The goal is to find the biaxial strain in the (0001) plane that brings the maximum zone-centre phonon frequency without LO shift of K2BrCl (R-3m) to 158.6 cm⁻¹, with a tolerance of 0.5 cm⁻¹. Each run is a MACE-MPA-0+D3(BJ) calculation in MACE. In this exercise, calculations are limited to -3, -2, -1 and 0 %.

At -1 %, the first calculation gives 152.7 cm⁻¹. Too low so far. Since one run says nothing about the direction, we add a run at -3 %. It gives 158.9 cm⁻¹.

That is close enough to the target of 158.6 cm⁻¹, and we stop after two runs. By interpolation, the setting for exactly 158.6 cm⁻¹ is about -2.90 %.